The aim was to identify the biaxial strain in the (0001) plane at which ZrHfSeS3 (P3m1) has a mean nearest-neighbour distance of 2.5861 Å, within 0.0010 Å. To this end, PBE+D3(BJ) calculations were carried out with VASP. Runs can be performed only at the settings 0, +1.2, +2.4 and +3.6 %, and no intermediate values are accessible.

A first run at 0 % gave 2.5671 Å.

The value obtained so far was too low. Since stretching a crystal usually moves its atoms apart, the search moved to +2.4 %, which gave 2.5855 Å. The deviation from the target of 2.5861 Å is smaller than the tolerance, and the search was stopped at this point.